## Search for a given band gap among crystals that contain gallium

Among 14 crystals that contain gallium, one is sought whose band gap equals 1.06 eV, to within 0.09 eV. Candidates are calculated one after another with vdW-DF-C09, using SIESTA 5.4.2. The calculations rest on crystal structures obtained beforehand by relaxation with PBEsol. For all candidates, the mean atomic mass is available beforehand and appears in the table that follows.

| candidate | structure | mean atomic mass (u) |
|---|---|---|
| HfGa2 | I4_1/amd | 106.0 |
| GaP | zinc blende | 50.3 |
| Ga3In2Sb5 | Imm2 | 104.8 |
| GaCoAgAu | P4mm | 108.4 |
| GaInSbN | P3m1 | 80.1 |
| La2ScGaO6 | Fm-3m | 48.8 |
| AlGa5N6 | P31m | 38.3 |
| YScGaN3 | Imm2 | 40.9 |
| Al2Ga2P3Cl3 | C2 | 39.3 |
| Ba3GaN3 | P6_3/m | 74.8 |
| GaIn2As3 | Cc | 87.4 |
| Ga3AsP2 | I-4m2 | 57.7 |
| Y2ScAlGaN5 | Cm | 39.0 |
| Ga5In3N8 | Pm | 50.3 |

For crystals that contain gallium, the band gap has been found in most cases to decrease as the mean atomic mass increases, which informs the selection of the next candidate.

The initial candidate, Ga3AsP2, gives a value of 1.40 eV. As the result is too high, GaInSbN is chosen next, its mean atomic mass of 80.1 u being higher. It produces 0.00 eV. This result is too low, so a crystal with a lower mean atomic mass is taken next: Ba3GaN3, whose mean atomic mass is 74.8 u. It gives 0.39 eV. Taken together with the guiding rule, the results place the mean atomic mass of the desired crystal between 57.7 u and 74.8 u, in keeping with the target of 1.06 eV. No candidate yet to be examined has a mean atomic mass in this range, and the search therefore concluded without a result. Of the crystals computed, Ga3AsP2 came closest, with 1.40 eV.